Calculations with PBEsol, run in GPAW 26.7.0, are used here to find which of 13 crystals that contain indium has a minimum direct gap of 1.798 eV, within a tolerance of 0.050 eV, testing one candidate at a time. To guide the choice, the table below gives the mean atomic mass of each candidate, which is known in advance.

```
candidate,structure,mean atomic mass (u)
ZnAlInTe2S2,C2,75.2
Al2GaIn2As5,Cm,72.8
GaInS3,Cc,56.1
Na5InSe2S2,P2_1,45.2
In2Au2Se3O3,C2,90.8
AlInO3,R-3c,38.0
ZnIn2Se4,Aem2,87.3
CsInP2S6,Imm2,50.2
Ga3InO6,Cm,42.0
Rb2LiInCl6,P4/mmm,50.5
Cs2InAgCl6,Fm-3m,70.1
Al2GaIn2As5,Imm2,72.8
YSc2InN4,P2/m,43.7
```

Previous results for crystals that contain indium point to a pattern. Those with a higher mean atomic mass tend to have a smaller minimum direct gap, and this pattern steers the search.

For Al2GaIn2As5 (Imm2), tried first, the minimum direct gap is 0.529 eV.

The last result lies below the target, which calls for a lower mean atomic mass. The candidate AlInO3, at 38.0 u, yields 2.119 eV.

Following a straight line through the latest pair of results gives a mean atomic mass of about 45.0 u. At 45.2 u, Na5InSe2S2 is the closest candidate left, and it gives 1.692 eV.

A linear estimate from the two latest results suggests a mean atomic mass of roughly 43.4 u. Among those not yet tried, YSc2InN4 is nearest, with 43.7 u. Its result is 0.713 eV.

Contrary to what the mean atomic mass suggested, YSc2InN4 takes the result further from the target. The rule of thumb has its limits, and we carry on. To bring the value up toward the target, we take Ga3InO6, with a lower mean atomic mass of 42.0 u. Its result is 1.778 eV.

The target of 1.798 eV has now been reached closely enough, and this crystal ends the search after five runs.